## A search of crystals that contain oxygen for a given density

Given 10 crystals that contain oxygen, we look for one whose density equals 7.387 g/cm³ within 0.200 g/cm³, calculating candidates one by one with PET-OMat-S in UPET.

The candidates and their known mean atomic masses:

<table>
<tr><th>candidate</th><th>structure</th><th>mean atomic mass (u)</th></tr>
<tr><td>Ba6Pd5O15</td><td>R32</td><td>61.4</td></tr>
<tr><td>MgV2SnO8</td><td>Amm2</td><td>31.1</td></tr>
<tr><td>Li3AlNi3O8</td><td>R-3m</td><td>23.5</td></tr>
<tr><td>CsMo2BiO8</td><td>P-3m1</td><td>55.1</td></tr>
<tr><td>HfNb2O6</td><td>P4_2/mnm</td><td>51.1</td></tr>
<tr><td>Dy2Hf2O7</td><td>Fd-3m</td><td>72.2</td></tr>
<tr><td>Ba2LaRuO6</td><td>P-1</td><td>61.1</td></tr>
<tr><td>KEuHfWO6</td><td>F-43m</td><td>64.9</td></tr>
<tr><td>MnBiO3</td><td>R3m</td><td>62.4</td></tr>
<tr><td>OsO3</td><td>ReO3 type</td><td>59.6</td></tr>
</table>

Among crystals that contain oxygen, a higher mean atomic mass mostly goes with a higher density, according to earlier results. The search uses this rule. The first run concerns MnBiO3 and gives 7.786 g/cm³. The value exceeds the target, so the choice moves to a lower mean atomic mass. OsO3 (59.6 u) gives 7.369 g/cm³. The condition is satisfied, and the search is complete after two runs.